We sought which of 13 crystals that contain titanium has a formation energy of -1.4765 eV/atom, within 0.0500 eV/atom, calculating the formation energy one candidate at a time with PET-MAD-S 1.6 in UPET. Table entries below give the mean nearest-neighbour distance of each candidate as known from earlier calculations.

```json
[
  {"candidate": "ZrTiGe2 (Amm2)", "mean nearest-neighbour distance (Å)": 2.66},
  {"candidate": "TiTaN2 (P-6m2)", "mean nearest-neighbour distance (Å)": 2.16},
  {"candidate": "TiAg4Se2S2 (Fmm2)", "mean nearest-neighbour distance (Å)": 2.46},
  {"candidate": "Ti3TaSi2Ge2 (Pmmm)", "mean nearest-neighbour distance (Å)": 2.60},
  {"candidate": "Hf2Ti2CN3 (R-3m)", "mean nearest-neighbour distance (Å)": 2.19},
  {"candidate": "TiMoN2 (C2/m)", "mean nearest-neighbour distance (Å)": 2.14},
  {"candidate": "Ti2VC3 (Immm)", "mean nearest-neighbour distance (Å)": 2.13},
  {"candidate": "ZrTi2NbSi8 (Amm2)", "mean nearest-neighbour distance (Å)": 2.51},
  {"candidate": "Ti3V3Al2C4 (P-3m1)", "mean nearest-neighbour distance (Å)": 2.17},
  {"candidate": "TiVSi2 (Immm)", "mean nearest-neighbour distance (Å)": 2.55},
  {"candidate": "Hf3Ti3CN5 (P2/m)", "mean nearest-neighbour distance (Å)": 2.18},
  {"candidate": "YTi2AlN4 (P-42m)", "mean nearest-neighbour distance (Å)": 1.98},
  {"candidate": "TiTl2As2S6 (P-3)", "mean nearest-neighbour distance (Å)": 2.44}
]
```

Earlier results for crystals that contain titanium show that those with a larger mean nearest-neighbour distance mostly have a higher formation energy. This guides the choice among the candidates.

1. Calculated first, TiTl2As2S6 has a formation energy of -0.6923 eV/atom.
2. With the result above the target, we turned to TiMoN2, whose mean nearest-neighbour distance of 2.14 Å is smaller, and found -1.1542 eV/atom.
3. The value lies above the target, and the next candidate, YTi2AlN4, has a smaller mean nearest-neighbour distance of 1.98 Å. It yields -1.5080 eV/atom.

With -1.5080 eV/atom, YTi2AlN4 meets the target of -1.4765 eV/atom, after three runs.